At which biaxial strain in the (010) plane does the strain normal to the plane of GeSn3O8 (Pmmm) reach 0.408 %, within 0.040 %? Calculations with r2SCAN in VASP answer this. No setting other than -1, -0.5, +0.5 and +1 % can be run.

A first calculation at -0.5 % yields 0.209 %. With the value too low and given that a crystal that is stretched in a plane usually gets thinner across it, the search continues at -1 %: 0.424 %.

The target, 0.408 %, is met within tolerance, and the search ends. Between the runs, an interpolation puts exactly 0.408 % near -0.963 %.